To find the pressure for which the volume per atom of SiGe5 (P3m1) is 23.32 Å³ (within 0.04 Å³), I ran a series of PBE calculations in CP2K 2026.2. Only 0, 0.5, 1 and 1.5 GPa can be used as settings.

Starting at 0 GPa, I obtain 23.44 Å³.

The value so far is too high. Since pressure lowers the volume per atom, I moved to 0.5 GPa, which gave 23.23 Å³.

Between the neighbouring settings 0 GPa and 0.5 GPa the result crosses the target of 23.32 Å³, but neither run falls within the tolerance. Of the two, 0.5 GPa is closer, at 23.23 Å³. Interpolating linearly, I estimate that the target would be reached at about 0.29 GPa.